How the pressure controls the volume per atom of MoSnS4 (Cmmm)

The task is to find the pressure that brings the volume per atom of MoSnS4 (Cmmm) to 20.934 Å³, within 0.030 Å³. Each run is a calculation with r2SCAN in VASP. The choice of setting is limited. A run can be made at 0, 1, 2 and 3 GPa only.

We begin at 0 GPa. The result is 21.155 Å³. The current value is too high. We recall that pressure lowers the volume per atom. This points to 1 GPa as the next setting, and the calculation gives 20.929 Å³.

The result is close enough to 20.934 Å³. The search is complete after two runs. If we interpolate between the runs, exactly 20.934 Å³ corresponds to about 0.98 GPa.